# Reaching a target strain normal to the plane for Zr2HfNbO8 (P-4m2) by adjusting the biaxial strain in the (001) plane

Here is our question. At which biaxial strain in the (001) plane does the strain normal to the plane of Zr2HfNbO8 (P-4m2) reach −0.7 %, within 0.1 %? We answer it with PBE calculations in VASP. Only the following settings can be chosen for a run: -1.5, -0.75, +0.75 and +1.5 %.

Let us start with −0.75 %. The result is 0.4 %. The current value is too high. Here the physics helps, since a crystal that is stretched in a plane usually gets thinner across it. The next setting is therefore +1.5 %. It gives −0.6 %. With −0.6 % at +1.5 %, we are within the tolerance. So +1.5 % is our result. The search needed two runs.